Searching over the biaxial strain in the (0001) plane for a target minimum direct gap in CaGaGeH (P3m1)

The task is to find the biaxial strain in the (0001) plane at which CaGaGeH (P3m1) has a minimum direct gap of 0.909 eV, within 0.040 eV. The calculations are carried out with HSE06@PBE in GPAW. Structural relaxation was done beforehand, with PBE. Calculations can only be run at the following settings: -1, 0, +1 and +2 %.

The first run, at 0 %, gives 1.410 eV. The value is too high. A second run, at +1 %, is needed to see which direction helps, and it gives 1.145 eV.

A linear estimate from the last two runs puts the target at about +1.9 %. The nearest setting we can use is +2 %, giving 0.890 eV. This is within the tolerance, so the search stops here.